# Search for the pressure at which W (bcc) reaches a given mean nearest-neighbour distance

For W (bcc), the pressure is varied until the mean nearest-neighbour distance comes to 2.736 Å within 0.001 Å. Runs use SevenNet 0.13.0 with SevenNet-0. The available settings are 0, 3, 6 and 9 GPa. Runs at other settings are not possible.

The search starts at 6 GPa with a result of 2.745 Å. It is known that pressure usually brings the atoms closer together. As the value so far is too high, 9 GPa is chosen next and yields 2.737 Å. This meets the target 2.736 Å within the tolerance. The search ends here, after two runs.